## Reaching a set mean nearest-neighbour distance in Ba2TaRuO6 (P4/mmm) by adjusting the biaxial strain in the (001) plane

At which biaxial strain in the (001) plane does the mean nearest-neighbour distance of Ba2TaRuO6 (P4/mmm) come to 2.163 Å, within 0.001 Å? Calculations with PBEsol in VASP answer this. The data set covers 0, +1.2, +2.4 and +3.6 % and no intermediate settings.

The first run, at 0 %, gives 2.152 Å. It is known that stretching a crystal usually moves its atoms apart. With the current value too low, the next setting is +1.2 %, and it gives 2.163 Å. With the target of 2.163 Å met within the tolerance, the search ends.